The question is which pressure gives ZrH2 (I4/mmm) a lattice parameter a of 3.496 Å, within 0.004 Å. It was answered by calculations with r2SCAN in VASP. Bear in mind that we can only look at 0, 5, 10 and 15 GPa, since those are the settings for which runs can be done here.

A first calculation at 10 GPa yields 3.470 Å. The value so far is too low. Since pressure usually shortens the lattice parameters, the next setting to try is 0 GPa, which gives 3.523 Å.

From the last two runs, a linear estimate places the target at about 5.1 GPa. At 5 GPa, the closest available setting, the result is 3.494 Å. The search is finished: the result lies within the tolerance, reached in three runs.